Using r2SCAN+D3(BJ) in GPAW 26.7.0, I calculate the maximum zone-centre phonon frequency without LO shift of one candidate at a time until one of 10 crystals of space group R3m reaches 271.71 cm⁻¹, within 8.00 cm⁻¹.

I start from the volume per atom of each candidate, known from earlier calculations:

```
candidate  volume per atom (Å³)
MoTeS                     20.98
Al2SeS                    23.31
Al2AsP                    21.45
Ga2SeS                    23.03
TaS2                      19.38
Ga2CS                     16.09
GaInSe2                   26.77
Ga2TeSe                   27.44
In2SeS                    27.73
GaSe                      24.47
```

For crystals of space group R3m, earlier results suggest that the maximum zone-centre phonon frequency without LO shift is mostly lower where the volume per atom is larger. I let this guide the search.

1. I begin the search with GaSe and obtain a maximum zone-centre phonon frequency without LO shift of 318.07 cm⁻¹.
2. The result lies above the target. Next I take GaInSe2, with a larger volume per atom of 26.77 Å³, and obtain 274.93 cm⁻¹.

This crystal meets the requirement, so no further candidates need to be checked.